Question: at what share of Si replaced by W does the volume per atom of SiC (zinc blende) reach 11.77 Å³, within 0.10 Å³? I answered this with PBEsol calculations in GPAW 26.7.0. There are no runs outside 0, 25, 50, 75 and 100 %, so intermediate settings cannot be checked.

The initial calculation at 25 % gives 11.22 Å³. The value is below target. To find the direction, a second run at 75 % gives 12.12 Å³. A straight-line estimate through the last two runs gives about 56 %. Running the nearest setting, 50 %, yields 11.71 Å³. This meets the target within the tolerance. Total: three runs.